### Effect of pressure on the mean nearest-neighbour distance of Ga5InAs3P3 (P3m1)

At which pressure does the mean nearest-neighbour distance of Ga5InAs3P3 (P3m1) reach 2.383 Å, within 0.002 Å? Calculations with PBE in VASP answer this. The data set covers 0, 1.5, 3 and 4.5 GPa and no other settings.

Run 1 is at 3 GPa. The result is 2.398 Å. The current value is too high. The next setting is 4.5 GPa, because pressure usually brings the atoms closer together. The result is 2.384 Å. The target is met within the tolerance. The search ends after two runs.